The target is an effective hole mass of 0.20 mₑ, within 0.05 mₑ. The candidates are 11 crystals of space group R3m. They are calculated one after the other with WC in FLEUR. The crystal structures were relaxed beforehand with PBEsol. Earlier calculations give the minimum direct gap for each candidate. The values are listed below.

| candidate | minimum direct gap (eV) |
|---|---|
| GaInP2 | 0.6 |
| NbCu3Te3Se | 1.4 |
| NbAu3Te3Se | 1.2 |
| TiSiC2 | 1.4 |
| ZnCdSeS | 1.0 |
| YGaN2 | 1.4 |
| InAlN2 | 0.8 |
| MgTiO3 | 3.2 |
| MgCdSeS | 1.6 |
| Al2AsP | 2.1 |
| ZnPbSeS | 1.4 |

Among crystals of space group R3m, those with a larger minimum direct gap mostly have a larger effective hole mass. We use this trend to choose the next candidate.

YGaN2 is calculated first and gives 2.27 mₑ. Above target. We move to a smaller minimum direct gap and calculate GaInP2, at 0.6 eV. This gives 0.16 mₑ. This crystal is the one we were looking for. The search ends after two runs.